The pressure that gives GeO2 (rutile) a chosen band gap

The target is a band gap of 1.672 eV for GeO2 (rutile), within 0.040 eV. The setting to vary is pressure. Each run uses PBE+D3 in PySCF. Before these calculations, the structures were relaxed. The method for that step was PBEsol. The settings at which a calculation may be performed are restricted to 0, 4, 8 and 16 GPa.

The search begins at 0 GPa. There the value is 1.476 eV.

An end setting was tried first, and the value was too low. The remaining settings all lie on one side of it. Next comes 4 GPa, which gives 1.677 eV.

The value is close enough to the target. No further runs are needed.